This memo tracks a search: for Hf2Sn2Pb3C3 (R3m), what pressure brings the lattice parameter a to 3.463 Å within 0.006 Å? Each run uses PET-OMAD-S in UPET. Keep in mind that the calculations can only be done at 0, 2, 4 and 6 GPa.

Starting point: 6 GPa, which gives 3.396 Å.

So far the result is too low. We know that pressure usually shortens the lattice parameters, so that points to 4 GPa as the next setting. It gives 3.421 Å.

From the last two runs, a linear estimate lands at about 0.6 GPa. The closest setting we can use is 0 GPa. Result: 3.481 Å.

A straight line through the last two runs reaches the target at about 1.2 GPa. The nearest available setting is 2 GPa, which gives 3.449 Å.

Bottom line: no available setting meets the tolerance. The results for neighbours 0 GPa and 2 GPa sit on either side of 3.463 Å. The nearer one is 2 GPa, at 3.449 Å, and a straight-line fit between the two reaches the target at about 1.1 GPa.